The volume per atom of Zr3TiN4 (R-3m) is to reach 11.243 Å³ within 0.020 Å³. The biaxial strain in the (0001) plane needed is found by calculations with PET-OMat-S in UPET 0.3.1. The available settings are limited to -3, -2, -1 and 0 %.

At −1 %: 11.385 Å³. −3 % comes next, because the value is too high and stretching a crystal usually gives it more volume. It yields 11.119 Å³. A straight line through the last two runs reaches the target at about −2.1 %. The nearest available setting, −2 %, gives 11.251 Å³. The search is complete after three runs, as this result lies within tolerance.